Here we want to know what pressure brings the density of AlCdS2Cl (P2/m) to 3.573 g/cm³, within a tolerance of 0.020 g/cm³. Each step is a calculation with r2SCAN using GPAW. You cannot pick any value you like here. Runs are possible at 0, 1.5, 3 and 4.5 GPa, and at no other settings.

The first calculation, at 0 GPa, gives 3.474 g/cm³. So far the value is too low. Since pressure raises the density, the next setting should lie on the side this points to, so we try 1.5 GPa. It gives 3.586 g/cm³. Since this lies within the tolerance, no further runs are needed.